**Searching crystals that contain fluorine for a chosen volume per atom**

This search goes through 11 crystals that contain fluorine to find one with a volume per atom of 11.97 Å³, within 0.30 Å³. The volume per atom is calculated with PBEsol in the unnamed plane-wave code, one candidate at a time. To guide the choice, the table below gives the known mean atomic mass for every candidate.

```
candidate,structure,mean atomic mass (u)
BaLiF3,cubic perovskite,40.3
Zn3Sb4O6F6,I-43m,47.0
KCoF3,cubic perovskite,31.0
CaF3,I4/mmm,24.3
LiF,zinc blende,13.0
ZnBrF,R3m,54.8
AlTlF4,P4/mmm,51.2
BaCuSF,P4/nmm,63.0
PbF2,anatase,81.7
MgF,I4/mmm,21.7
CdF2,fluorite,50.1
```

Among crystals that contain fluorine, those with a higher mean atomic mass have mostly shown a larger volume per atom in earlier results. That rule guides the choice here.

The first candidate is BaCuSF, and its volume per atom comes out as 18.24 Å³. That is too high, so next is a crystal with a lower mean atomic mass: KCoF3, at 31.0 u. It gives 13.10 Å³. A straight line through the last two results puts the target at a mean atomic mass of about 24.0 u. Among the crystals left, CaF3 comes nearest (24.3 u), and it gives 11.12 Å³. So far the search has not found a match. From the results and the rule that guided the search, the crystal we want should have a mean atomic mass between 24.3 u and 31.0 u, yet none of the remaining candidates falls in that range. The closest result came from CaF3, with 11.12 Å³.